Calculations with rSCAN in VASP 6.6.1 are used to find which of 10 crystals that contain antimony has an effective electron mass of 0.31 mₑ to within 0.01 mₑ, treating one candidate at a time. All calculations used structures that had previously been relaxed with PBEsol. The table below lists the minimum direct gap of each candidate, as obtained in earlier calculations.

```
candidate  structure  minimum direct gap (eV)
LiSbS2         P-3m1                     1.37
Al2Ga3Sb5       Imm2                     0.94
AlIn2Sb2P      I-4m2                     0.63
Al3Ga4Sb7        R3m                     0.74
AlGa7Sb8       P-4m2                     0.59
AlGa2Sb2P      I-4m2                     0.92
AlGaSbP          R3m                     0.81
Sr2GaSbO6      Fm-3m                     1.76
TaSbO4        Pmn2_1                     2.39
AlGa2SbP2         Cm                     1.13
```

Earlier results for crystals that contain antimony show that those with a larger minimum direct gap mostly have a larger effective electron mass. This guides the choice of candidates.

The search starts with AlGa7Sb8, for which the calculation gives 0.04 mₑ. As the value is too low, a candidate with a larger minimum direct gap is selected, namely AlGaSbP, with 0.81 eV. Its result is 0.31 mₑ. This crystal is therefore the one sought, and the search ends here.